Target: a density of 8.709 g/cm³ for HgS (P3_221), within 0.020 g/cm³. Calculations with revPBE+D3(BJ) in CP2K 2026.2 search over biaxial strain in the (0001) plane. Available settings for runs: -3, -2, -1 and 0 %, and none in between.

The first run, at 0 %, gives 8.448 g/cm³. So far the result is too low, and stretching a crystal usually lowers its density. The search therefore moves to -1 %: 8.552 g/cm³. Going further in the same direction, to -3 %, gives 8.757 g/cm³. One side of the target is at -3 %, the other at -1 %. The run at -2 %, between them, gives 8.654 g/cm³. No setting meets the target of 8.709 g/cm³. It lies between the results of the neighbouring settings -3 % and -2 %, but neither is within tolerance. The closest is -3 %, at 8.757 g/cm³. A straight line between the two results reaches the target at about -2.5 %.

The runs above, in sequence:

| strain (%) | density (g/cm³) |
|---|---|
| 0 | 8.448 |
| -1 | 8.552 |
| -3 | 8.757 |
| -2 | 8.654 |